## Which biaxial strain in the (001) plane gives Ga4BiAs3 (Pmm2) the mean nearest-neighbour distance I wanted

The question is at which biaxial strain in the (001) plane the mean nearest-neighbour distance of Ga4BiAs3 (Pmm2) reaches 2.4987 Å, within 0.0010 Å. I answered it with PBEsol calculations in VASP. Keep in mind that I can only compute at -1.5, -0.75, 0, +0.75 and +1.5 %.

First I tried −1.5 %. That gives 2.4756 Å.

So far the value is too low. We know that stretching a crystal usually moves its atoms apart, so the next setting I tried was 0 %. It gave 2.4884 Å.

Fitting a straight line to the last two points puts the target near +1.21 %, so I ran the closest available setting, +1.5 %, and got 2.5014 Å.

Because 0 % and +1.5 % enclose the target, I went to +0.75 %, which lies between them. The result is 2.4948 Å.

Between the neighbouring settings +0.75 % and +1.5 %, the result crosses 2.4987 Å, yet both miss the tolerance. The best I have is +1.5 %, at 2.5014 Å. If you draw a straight line between the two, it reaches 2.4987 Å at about +1.19 %.